**BAs (zinc blende): mean nearest-neighbour distance against biaxial strain in the (001) plane**

Task: find the biaxial strain in the (001) plane at which BAs (zinc blende) has a mean nearest-neighbour distance of 2.0580 Å, within 0.0020 Å. The runs use PBEsol in VASP 6.6.1. We can run the calculation at -2.4, -1.2, 0, +1.2 and +2.4 % only.

We begin at +1.2 % and get 2.0810 Å. So far the value is too high. Since stretching a crystal usually moves its atoms apart, we move to 0 %. The result is 2.0688 Å. A linear estimate from the last two runs gives about -1.1 %. The closest setting we can use is -1.2 %. The result is 2.0567 Å. This is within the tolerance of the target value. We stop here after three runs.